Finding the strain along [1-100] under uniaxial stress that gives TaMoTeSe3 (P3m1) a chosen volume per atom

We seek the strain along [1-100] under uniaxial stress at which TaMoTeSe3 (P3m1) has a volume per atom of 22.30 Å³, to within 0.01 Å³, and we use rev-vdW-DF2 in VASP 6.6.1 to find it. The calculations cover only the settings -1.5, -1, -0.5 and 0 %.

We start the search at -1 %, which gives 22.35 Å³. The value so far is too high. Since stretching a crystal usually gives it more volume, the next run moves to -1.5 %, which gives 22.30 Å³. The value falls within the tolerance, which concludes the search.